Matching a prescribed band gap within a set of crystals of space group R-3m that contain oxygen

Which of 10 crystals of space group R-3m that contain oxygen has a band gap of 4.003 eV, within 0.100 eV, is settled here by calculating the candidates one after another with TPSS in VASP 6.6.1. For each candidate, the mean nearest-neighbour distance is already known from earlier calculations and is given in the following table.

```
candidate	mean nearest-neighbour distance (Å)
KYO2	2.436
CuScO2	1.917
Y4Ti3SnO14	2.040
Y4Hf3SnO14	2.123
InAgO2	2.120
AgAu3O2	2.092
KLaO2	2.571
Zr3Hf2O10	2.194
NaCu3O2	1.907
InCuO2	1.940
```

Among crystals of space group R-3m that contain oxygen, a larger mean nearest-neighbour distance has mostly gone with a larger band gap in earlier results, and the choice of candidates follows this. First, CuScO2 is calculated, giving a band gap of 2.316 eV. With the value too low, InAgO2 follows, having a larger mean nearest-neighbour distance of 2.120 Å. It gives 0.268 eV. With InAgO2, the result departs from the target rather than approaching it, so mean nearest-neighbour distance does not account for everything. The search proceeds. Next comes KLaO2, chosen for its larger mean nearest-neighbour distance of 2.571 Å because the last result was too low, and it yields 4.042 eV. The tolerance is satisfied, which identifies this crystal as the one the search was looking for.